MACE-MPA-0 calculations in MACE 0.3.16, done one candidate at a time, are used to find which of 11 crystals of space group P2/m has a longitudinal speed of sound within 0.20 km/s of 7.00 km/s. From earlier calculations we already know the mean nearest-neighbour distance of every candidate, as the following table shows.

| candidate | mean nearest-neighbour distance (Å) |
|---|---|
| LiGa2Cd | 2.8266 |
| Zr4Hf4SiCN6 | 2.2883 |
| TaSbO5 | 1.9523 |
| HfTiNb2N4 | 2.1741 |
| Al2CuPt | 2.6106 |
| Fe3NiPt3Ir | 2.6267 |
| Cd2Sn4Se3S3 | 2.8708 |
| Zr3GeO8 | 2.0309 |
| SrLi8MgB4O12 | 1.6384 |
| Hf3GeO8 | 2.0076 |
| TiTaNb2C4 | 2.2126 |

For crystals of space group P2/m, earlier results suggest that the longitudinal speed of sound is mostly lower where the mean nearest-neighbour distance is larger. We use this as a guide.

First, Al2CuPt is calculated, with a result of 4.94 km/s. The value is too low. HfTiNb2N4, whose mean nearest-neighbour distance is smaller at 2.1741 Å, comes next and gives 7.07 km/s. This crystal therefore meets the target of 7.00 km/s, and the search is complete.